Selection of a crystal by density of states near the Fermi level from crystals that contain nitrogen

To identify which of 11 crystals that contain nitrogen reaches a density of states near the Fermi level of 0.223 states/eV per atom, within 0.010 states/eV per atom, the candidates are calculated in turn with r2SCAN+D3(BJ)+SOC in the unnamed code. The candidates are listed below together with their mean nearest-neighbour distance, taken from earlier calculations.

| candidate | structure | mean nearest-neighbour distance (Å) |
|---|---|---|
| LaZrN2 | R-3m | 2.369 |
| YZrN2 | R-3m | 2.324 |
| Nb2VCN2 | I4/mmm | 2.090 |
| HfTi2TaN4 | Pmm2 | 2.151 |
| HfTi2VN4 | Pmm2 | 2.112 |
| Ti2RuMoN2 | Imm2 | 2.068 |
| Nb2MoCN2 | I4/mmm | 2.135 |
| HfTi2MoN4 | Pmm2 | 2.137 |
| LuZrN2 | R-3m | 2.301 |
| TiNb2CN2 | I4/mmm | 2.120 |
| ZrMoN2 | P-6m2 | 2.182 |

Among crystals that contain nitrogen, a lower density of states near the Fermi level is mostly seen where the mean nearest-neighbour distance is larger, according to earlier results. This guides the selection.

As the first candidate, Ti2RuMoN2 is calculated, and its density of states near the Fermi level comes out as 0.349 states/eV per atom. The result exceeds the target, and a candidate with a larger mean nearest-neighbour distance is therefore chosen, namely HfTi2TaN4 (2.151 Å). It yields 0.407 states/eV per atom. With HfTi2TaN4, the search moves away from the target despite the rule of thumb, indicating that the mean nearest-neighbour distance is not all that counts. Further candidates are considered. Since the target has been exceeded, YZrN2 is chosen for its larger mean nearest-neighbour distance of 2.324 Å, and it gives 0.230 states/eV per atom. The crystal sought is thus found after three runs.